Which of these 9 crystals that contain tin has a volume per atom of 18.340 Å³, within 0.500 Å³? To answer that, the candidates were calculated one at a time with MACE-MPA-0 in MACE. For each candidate, the mean atomic mass is already known, as listed below.

| candidate | mean atomic mass (u) |
|---|---|
| LiAg2Sn (Heusler) | 85.3 |
| MoSnSe4 (Imma) | 88.4 |
| Sn2Pb3Te3Se2 (Imm2) | 140.0 |
| CdCu2SnO4 (P312) | 52.8 |
| Mg2HfSnO6 (R3) | 44.2 |
| Ge3SnO4 (Cmmm) | 50.1 |
| NiCuAg4Sn2 (Pm) | 98.9 |
| TaGeSnC (P3m1) | 96.1 |
| CuAu2Sn3 (P-3m1) | 135.6 |

For crystals that contain tin, earlier results suggest a trend: the mean atomic mass and the volume per atom tend to rise together, so those with a higher mean atomic mass mostly have a larger volume per atom. This guides which one to pick. For the first run I took MoSnSe4, and the result is 25.984 Å³. Too high, so the next choice is a crystal whose mean atomic mass is lower. That is Ge3SnO4, at 50.1 u, and it comes out at 14.540 Å³. From a linear estimate based on the last two results, a mean atomic mass of about 62.8 u is needed. Among the remaining crystals CdCu2SnO4, at 52.8 u, is nearest to that. It gives 14.553 Å³. Since the value falls short, the next candidate is LiAg2Sn, whose mean atomic mass of 85.3 u is higher. The result is 18.388 Å³. This crystal is the answer, since its result is within the tolerance of the target.